### Finding the pressure that gives ZrP (rock salt) a chosen maximum zone-centre phonon frequency without LO shift

Calculations with r2SCAN in VASP 6.6.1 are used to find the pressure at which the maximum zone-centre phonon frequency without LO shift of ZrP (rock salt) comes to 324.64 cm⁻¹, within 2.00 cm⁻¹. The choice is limited to 0, 2.5, 5 and 7.5 GPa, since these are the only settings at which runs can be made.

The first run, at 0 GPa, gives 312.69 cm⁻¹.

The first run used a setting at one end of the available range, and its result was too low. Only settings on one side of it remain, so the next run uses 5 GPa, which gives 334.34 cm⁻¹.

Drawing a straight line through the two latest points puts the target at roughly 2.8 GPa. At 2.5 GPa, the nearest available setting, the result is 323.84 cm⁻¹.

This is close enough to the target to fall within the tolerance, and the search finishes with three runs.